At what pressure does the maximum instantaneous d-shell moment of CaNiO2 (P4/mmm) reach 1.830 μB, within 0.010 μB? Calculations with PBEsol+DMFT in w2dynamics answer this. All crystal structures had been relaxed with r2SCAN before these calculations. The DMFT results are for the paramagnetic state at 600 K. Calculations can be done for 0, 4, 8 and 12 GPa and for no other setting.

Start at 8 GPa. This gives 1.640 μB. That is too low. One run does not show which way to go, so we try 12 GPa. This gives 1.546 μB.

A straight line through the last two results points to -0.1 GPa. The nearest setting we can use is 0 GPa. It gives 1.830 μB. That is within the tolerance, so no further run is needed. Total: three runs.